Among 12 crystals of space group Immm, we seek one with a net spin moment per atom of 0.668 μB (within 0.070 μB). Candidates are calculated singly, with PBE in GPAW, until one meets this.

Previous calculations provide the volume per atom of each candidate, and the table below gathers them together.

```
candidate	volume per atom (Å³)
Sc3FeC4	11.135
AlFeF5	12.360
FeCo4	11.163
CrGa4	18.727
Nb2CrN3	10.171
Mg2CuO3	9.680
Ta2CrN3	10.240
Na2CuO2	13.558
Mn2Pt	14.893
Fe2MoB4	8.323
Na2CrO2	13.884
AlCo3	11.551
```

Among crystals of space group Immm, a larger volume per atom has mostly gone together with a larger net spin moment per atom in earlier results, and this is used to choose among the candidates. The first candidate is Sc3FeC4, whose net spin moment per atom comes out as 0.070 μB. That is too low, so the next candidate is a crystal with a larger volume per atom: Na2CrO2, whose volume per atom is 13.884 Å³. It gives 0.662 μB. This crystal is therefore the one we were looking for, and no further candidates need checking.